This search covers 12 crystals with the rock-salt structure and targets a lattice parameter a of 4.8831 Å within 0.0700 Å. The lattice parameter a is calculated for each candidate in turn, with PBE+D3(BJ) in VASP 6.6.1. We list the known mean atomic mass for each candidate here.

```json
[
  {"candidate": "CaS", "mean atomic mass (u)": 36},
  {"candidate": "YS", "mean atomic mass (u)": 60},
  {"candidate": "MnO", "mean atomic mass (u)": 35},
  {"candidate": "CdO", "mean atomic mass (u)": 64},
  {"candidate": "CdS", "mean atomic mass (u)": 72},
  {"candidate": "LiF", "mean atomic mass (u)": 13},
  {"candidate": "KBr", "mean atomic mass (u)": 60},
  {"candidate": "TiC", "mean atomic mass (u)": 30},
  {"candidate": "ZrC", "mean atomic mass (u)": 52},
  {"candidate": "SnSe", "mean atomic mass (u)": 99},
  {"candidate": "SnS", "mean atomic mass (u)": 75},
  {"candidate": "TlF", "mean atomic mass (u)": 112}
]
```

Earlier results for crystals with the rock-salt structure show that those with a higher mean atomic mass mostly have a larger lattice parameter a, which guides our choice among them. Our first calculation, for CaS, yields 5.6406 Å. The result is above the target. Next is LiF, with a lower mean atomic mass of 13 u, giving 3.9898 Å. Drawing a straight line through the latest two results gives a mean atomic mass of about 25 u. We calculate TiC (30 u) and obtain 4.2916 Å. The value is too low, and MnO, having a higher mean atomic mass of 35 u, is therefore examined. It gives 4.4536 Å. The search ends without a hit. Going by the results so far and the rule we followed, the mean atomic mass of the wanted crystal should lie between 35 u and 36 u. None of the untried candidates meets this. For reference, the nearest result was 4.4536 Å, for MnO.